### Required strain along [100] under uniaxial stress for a given band gap of Ga4Sb2AsP (Pm)

I want to know at what strain along [100] under uniaxial stress the band gap of Ga4Sb2AsP (Pm) comes to 0.458 eV, within 0.020 eV, and I determine this from r2SCAN calculations run in GPAW. My runs are limited to -2.4, -1.2, 0, +1.2 and +2.4 %.

My first setting was −1.2 %, which gives 0.624 eV. The value is above the target. With only one point I cannot tell which way to move, so I ran a second calculation at 0 %, which gives 0.554 eV. A straight line through the last two runs reaches the target at about +1.6 %. The nearest available setting is +1.2 %, which gives 0.463 eV. This value is acceptable, and I stopped the search.